The target is a density of 7.90 g/cm³ for HfTiB4 (P6/mmm), with a tolerance of 0.01 g/cm³. The setting varied is strain along [0001] under uniaxial stress, and each point is calculated with r2SCAN in VASP 6.6.1. Calculations are available only at 0, +1.2, +2.4 and +3.6 %.

The first run, at +2.4 %, gives 7.98 g/cm³.

Because stretching a crystal usually lowers its density, a value that is too high points to +3.6 % as the next setting. That run gives 7.91 g/cm³. The tolerance is met, and the search concludes.